Finding the biaxial strain in the (111) plane that sets the band gap of ZnO (zinc blende)

Which biaxial strain in the (111) plane brings the band gap of ZnO (zinc blende) to 1.143 eV within 0.002 eV? Runs with r2SCAN in GPAW answer this. The available settings are -1.5, 0, +1.5 and +3 %. No other settings can be run.

The first run, at +1.5 %, gives 1.080 eV.

That is too low. We need a second point to see the trend and choose −1.5 %. The result is 1.143 eV.

The value is close enough. The search ends after two runs.